The question is which of 15 single layers reaches an electron affinity of 4.3 eV, with a tolerance of 0.1 eV. PBEsol+D3(BJ) calculations in GPAW 26.7.0 test one candidate at a time. The crystal structures were relaxed beforehand with PBE+D3(BJ).

Earlier calculations give the band gap of each candidate, as listed below.

```
candidate,band gap (eV)
ZnCdCl4,4.1
CaHBr,4.1
GeSn2Se6,0.3
AlBr3,4.0
BiI3,2.5
InTe,1.6
Sb4Se3S3,0.5
SbAsI6,2.0
BiSb3Te6,0.8
Bi3SbTe6,0.9
Li4I2O,4.5
As2S3,2.2
SnO,3.0
LiIO4,2.7
Sb2Te3,0.8
```

Earlier results for single layers show that those with a larger band gap mostly have a smaller electron affinity, and this guides the choice. The first candidate is Li4I2O, and its electron affinity comes out as 1.5 eV. The value falls short, so the next candidate has a smaller band gap: Bi3SbTe6 (0.9 eV), giving 4.4 eV. Its result matches the target of 4.3 eV within the tolerance, and the search stops after two runs.